Picking a crystal by density from among crystals of space group Pnma that contain phosphorus

Among 11 crystals of space group Pnma that contain phosphorus, we are looking for one with a density of 4.27 g/cm³, within 0.20 g/cm³. We compute the density for one crystal after another, using PET-OMat-S in UPET. The mean atomic mass is known for each crystal on the list:

```
candidate  mean atomic mass (u)
Fe2P                      47.55
NiAgP                     65.85
InPO4                     34.96
CoP                       44.95
Ni2P                      49.45
LiNiPO4                   22.94
FePO4                     25.14
Co2P                      49.61
GaPO4                     27.45
CuPSe                     57.83
YP2                       50.28
```

We can use a trend from earlier results: among crystals of space group Pnma that contain phosphorus, the mean atomic mass and the density mostly rise together. So when the density should be higher, we pick a candidate whose mean atomic mass is higher. First up is FePO4, with a density of 3.65 g/cm³. With the value below the target, GaPO4 is tried next for its higher mean atomic mass of 27.45 u. The result is 4.13 g/cm³. That matches the target of 4.27 g/cm³, and we can stop after two runs.